Target density of In2SeS (R3m) and the corresponding biaxial strain in the (0001) plane

The aim is to establish, by optB88-vdW calculations in SIESTA, the biaxial strain in the (0001) plane at which the density of In2SeS (R3m) equals 4.824 g/cm³ to within 0.008 g/cm³. Calculations can only be run at the following settings: -0.75, 0, +0.75 and +1.5 %.

At 0 % the result is 4.804 g/cm³.
With the current result too low, the search moves to -0.75 %, because stretching a crystal usually lowers its density. The new value is 4.846 g/cm³.
Neither -0.75 % nor 0 % gives a result within tolerance, although the target of 4.824 g/cm³ lies between them and no setting sits between the two. The closer of the pair is 0 %, with 4.804 g/cm³. Interpolating linearly gives an estimate of about -0.36 %.